Finding a crystal with a chosen estimated Vickers hardness among crystals that contain gallium

We have 15 crystals that contain gallium, and we want to find one with an estimated Vickers hardness of 6.95 GPa, within 0.30 GPa. The estimated Vickers hardness is calculated with PET-MAD-S 1.6 in UPET, one candidate at a time.

The following table gives one value per candidate: its formation energy, as found in earlier calculations.

| candidate | formation energy (eV/atom) |
|---|---|
| Al3GaSb3As (Pm) | −0.30 |
| Ga4Sb2AsP (Pm) | −0.32 |
| Ga3In2As3N2 (C2) | −0.28 |
| Ga2InP3 (I-4m2) | −0.45 |
| GaBN2 (P3m1) | −0.59 |
| Al6GaAs6P (Cm) | −0.61 |
| Ga4In4As3P5 (P1) | −0.41 |
| Al2GaIn5Sb2As6 (Pm) | −0.35 |
| Ga3SbAs2 (I-4m2) | −0.35 |
| Ga5Sb3P2 (R3m) | −0.27 |
| Al7Ga2As6P3 (Cm) | −0.60 |
| Al3Ga2As5 (R3m) | −0.55 |
| Al2Ga3InAsN5 (P3) | −0.69 |
| AlGa5As3P3 (Cm) | −0.50 |
| Ga4InAsP4 (R3m) | −0.45 |

Earlier results for crystals that contain gallium show that those with a higher formation energy mostly have a lower estimated Vickers hardness. We can use this to guide our choice among the candidates. To begin, we calculate Al3GaSb3As and obtain an estimated Vickers hardness of 4.61 GPa. Since the value is too low, a crystal with a lower formation energy is chosen next. This is Al2GaIn5Sb2As6, with −0.35 eV/atom, and it gives 4.18 GPa. With Al2GaIn5Sb2As6, the value went the wrong way, even though the rule of thumb suggested otherwise. This shows that the formation energy alone does not decide the result. The search goes on. Since the value is too low, a crystal with a lower formation energy is chosen next. This is Ga2InP3, with −0.45 eV/atom, and it gives 6.47 GPa. Too low, so next comes AlGa5As3P3 with a lower formation energy of −0.50 eV/atom, giving 6.65 GPa. This falls within the tolerance, so the search is complete after four runs, and this crystal is our answer.